The density of Al2Cu9Ru (P-3m1) was to be brought to 8.711 g/cm³, within 0.020 g/cm³, by choice of the pressure. The runs used PBEsol in VASP 6.6.1. Runs were possible only at the following settings: 0, 2.5, 5, 7.5 and 10 GPa.

The search began at 10 GPa, which gave 8.832 g/cm³. The next setting, 5 GPa, was chosen on the side indicated by the fact that pressure raises the density, as the value so far was too high. It gave 8.613 g/cm³.

From the last two runs, a linear estimate pointed to about 7.2 GPa. At 7.5 GPa, the nearest setting available, the result was 8.725 g/cm³. With this the target was reached within the tolerance. The search took three runs in total.

A record of all runs, in the order in which they were performed, is given below.

| pressure (GPa) | density (g/cm³) |
|---|---|
| 10 | 8.832 |
| 5 | 8.613 |
| 7.5 | 8.725 |